### Search among crystals that contain tin for a target Debye temperature

The aim is to find, among 11 crystals that contain tin, one with a Debye temperature of 269 K, within 9 K. Candidates are calculated one after the other with PET-OMAD-S in UPET.

Previous calculations provide the following volume per atom for the candidates.

| candidate | volume per atom (Å³) |
|---|---|
| Ge4Sn2Pb3C (Imm2) | 27.35 |
| ScCuSn (half-Heusler) | 19.36 |
| Cd2SiSnAs4 (Ama2) | 25.94 |
| SiGe3Sn2 (Cm) | 25.83 |
| ZrTi3Ni4Sn4 (P-43m) | 17.33 |
| SnSeO4 (Cmmm) | 11.93 |
| Si3GeSnC3 (C2) | 13.76 |
| SnSiO4 (I-4) | 17.80 |
| Pd2SnBi (P-6m2) | 20.87 |
| Si4Ge4SnC (Cm) | 19.50 |
| SiSn (wurtzite) | 26.88 |

The search is guided by earlier results for crystals that contain tin, in which a larger volume per atom mostly came with a lower Debye temperature.

The search starts with Si4Ge4SnC, which gives 388 K.

Too high. A crystal with a larger volume per atom is chosen, SiGe3Sn2 (25.83 Å³), and gives 265 K.

The search ends with this crystal.